At which biaxial strain in the (0001) plane does the band gap of SnO2 (P6_3mc) reach 3.48 eV, within 0.06 eV? This was determined by PBE0@PBE calculations in GPAW. The crystal structures used here had previously been relaxed with PBE+D3(BJ). The available settings are limited to 0, +1.5, +3 and +4.5 %.

At +3 %, the initial calculation yields 3.04 eV. Being below the target, the first value does not by itself indicate how to proceed, so +4.5 % is tried next and gives 2.58 eV. A straight line through the last two runs reaches the target at about +1.6 %. The nearest available setting, +1.5 %, gives 3.45 eV. This result is close enough to the target, within the stated tolerance, and the search ends at this point.

The runs described above are listed below in the order in which they were carried out.

```
strain (%)	band gap (eV)
3	3.04
4.5	2.58
1.5	3.45
```